At what strain along [0001] under uniaxial stress does the uniaxial stress of Zn2SeS (P3m1) reach -0.70 GPa, within 0.10 GPa? To be settled by Stillinger-Weber calculations in LAMMPS 22 Jul 2025. Only -1, -0.5, +0.5 and +1 % can be run, and nothing else is available.

At -1 % the result is -0.93 GPa. The result is too low, and more stretching needs more tensile stress. Moved to +0.5 % accordingly, which gives 0.47 GPa. Target bracketed by -1 % and +0.5 %. Run at -0.5 % in between gives -0.45 GPa. Search ended without a match. The target (-0.70 GPa) falls between the results for -1 % and -0.5 %, which are adjacent settings, yet both are outside tolerance. -1 % comes nearest with -0.93 GPa. Linear interpolation puts the target at roughly -0.76 %.

The table below gives every run, in the order carried out.

```
strain (%)  uniaxial stress (GPa)
-1                          -0.93
0.5                          0.47
-0.5                        -0.45
```